Using PBEsol in CP2K, we search for the strain along [001] under uniaxial stress that gives Ba2ZrSnO6 (P4/mmm) a minimum direct gap of 2.26 eV, within 0.02 eV. The choice is limited to -1.5, 0, +1.5 and +3 %, because runs were possible only at these settings.

Starting at 0 % gives a value of 2.11 eV. This lies below the target. To find out which way to go, a second run is made at +3 %, and it gives 1.80 eV. A linear estimate based on the last two runs points to about -1.5 %. We therefore run at -1.5 %, the closest available setting, and obtain 2.27 eV. This is within the tolerance, so the search ended after three runs.